The target was an in-plane stress of -1.338 GPa, within 0.100 GPa, for Zn2SiO4 (I-42d), to be reached by choosing the biaxial strain in the (001) plane. The calculations were done with rigid-ion Morse in LAMMPS. The calculations could be set up only at the following settings: -1.5, -0.75, +0.75 and +1.5 %.

The first calculation was done at +1.5 % and gave 1.645 GPa. The last value was too high. The next setting, +0.75 %, was taken from the side indicated by the fact that more stretching needs more tensile stress, and the run gave 0.789 GPa. Continuing the same way, the next run was made at -0.75 %, giving -0.703 GPa. The straight line through the two latest points met the target at about -1.39 %. At -1.5 %, the nearest available setting, the result was -1.309 GPa. The result matched the target of -1.338 GPa within the tolerance, and no further runs were made.